Calculations with PBEsol in VASP are used to find the pressure at which the c-axis product of resistivity and mean free path of IrO2 (rutile) equals 15.478 ×10⁻¹⁶ Ω m² to within 0.020 ×10⁻¹⁶ Ω m². The search is confined to 0, 2, 4 and 8 GPa, since runs are possible at these settings only.

The initial calculation is made at 2 GPa and returns 15.283 ×10⁻¹⁶ Ω m². The value falls short of the target. To establish which way to go, a run at 4 GPa follows. It gives 15.232 ×10⁻¹⁶ Ω m². The value moved away from the target, so 0 GPa, on the opposite side, is run next. Result: 15.478 ×10⁻¹⁶ Ω m². The search ends here, since the result is close enough to the target. Total: three runs.